Finding a crystal with a set defect formation energy among silicon vacancies

Among 14 silicon vacancies, we looked for a defect formation energy of 3.1 eV to within 0.5 eV, calculating one candidate at a time with MACE-MPA-0 in MACE. Each candidate's outward shift of the neighbours had been calculated earlier. These values are given below.

| candidate | crystal structure | defect | mean outward shift of neighbours (Å) |
|---|---|---|---|
| Si3GeO8 | P2/m | Si vacancy (site 2 of 2), cell of 47 atoms | 0.14 |
| Ge2SiN4 | R3m | Si vacancy (4-fold site), cell of 27 atoms | 0.15 |
| Si3Ge3Sn2 | P3m1 | Si vacancy (site 1 of 3), cell of 31 atoms | -0.50 |
| W2MoSi5Ge | Cm | Si vacancy (next to 3 Ge, 1 Mo, 2 Si and 4 W), cell of 26 atoms | -0.02 |
| Al2SiO5 | P-1 | Si vacancy (site 1 of 2), cell of 31 atoms | 0.23 |
| NbSi3C4 | P3m1 | Si vacancy (site 1 of 3), cell of 31 atoms | 0.21 |
| Si3Sn2 | R3m | Si vacancy (site 6 of 6), cell of 29 atoms | -0.39 |
| HfSi3O8 | C2 | Si vacancy (site 2 of 2), cell of 23 atoms | -0.11 |
| Si3Ge2 | Imm2 | Si vacancy (site 1 of 6), cell of 29 atoms | -0.25 |
| Si2GeN4 | I-42d | Si vacancy, cell of 27 atoms | 0.19 |
| Si3Ge5 | P3m1 | Si vacancy (site 1 of 3), cell of 31 atoms | -0.25 |
| Si11Ge | P3m1 | Si vacancy (site 10 of 11), cell of 35 atoms | -0.23 |
| Si14GeSn | P-42m | Si vacancy (site 1 of 5), cell of 31 atoms | -0.25 |
| Si4GeC | P3m1 | Si vacancy (site 4 of 4), cell of 23 atoms | -0.25 |

Earlier results for silicon vacancies showed that those with a larger outward shift of the neighbours mostly have a higher defect formation energy. This guided the choice of candidates.

First calculated was the Si vacancy in Si4GeC, with a defect formation energy of 0.8 eV.

The result fell short of the target, so we went to the Si vacancy in Si11Ge, whose outward shift of the neighbours of -0.23 Å is larger. It gave 2.8 eV.

So this was the crystal in question, found after two runs.